Finding the biaxial strain in the (11-20) plane that gives NbAlCd2S6 (R3) a target density

Here we search for the biaxial strain in the (11-20) plane that brings the density of NbAlCd2S6 (R3) to 4.08 g/cm³ within 0.01 g/cm³, using PBE in GPAW. Keep in mind that runs are possible only at -0.75, 0, +0.75 and +1.5 %.

The first run, at 0 %, gives 4.12 g/cm³. So far the result is too high. We know that stretching a crystal usually lowers its density, and this tells us which side to move to. The next setting is +1.5 %, and it gives 4.04 g/cm³. Drawing a straight line through the last two points, we expect the target at about +0.75 %. At +0.75 %, the nearest setting we can use, the result is 4.08 g/cm³. This is close enough to 4.08 g/cm³, so the search is complete after three runs.